Adjustment of the band gap of GaAs (zinc blende) by variation of the biaxial strain in the (001) plane

Sought is the biaxial strain in the (001) plane at which GaAs (zinc blende) has a band gap of 0.12 eV (within 0.04 eV). Calculations with RPBE in GPAW are used for this. Prior to these calculations, the structures were relaxed with PBEsol. Runs can be performed at the following settings only: 0, +1.5, +3 and +4.5 %.

At 0 %, a value of 0.65 eV is found in the first run.

Too high a value was returned by the first run, made at an extreme setting. This left settings on a single side, of which +1.5 % was taken next. It gave 0.42 eV.

The last two runs are joined by a straight line, which meets the target at about +3.5 %. The nearest setting, +3 %, gives 0.19 eV.

The direction was right, but the step was too short. A run further on, at +4.5 %, gives 0.00 eV.

The target of 0.12 eV could not be met within the tolerance. It lies between the results for +3 % and +4.5 %, two neighbouring settings, of which +3 % comes closer with 0.19 eV. Interpolating linearly between the two results, 0.12 eV is reached at about +3.6 %.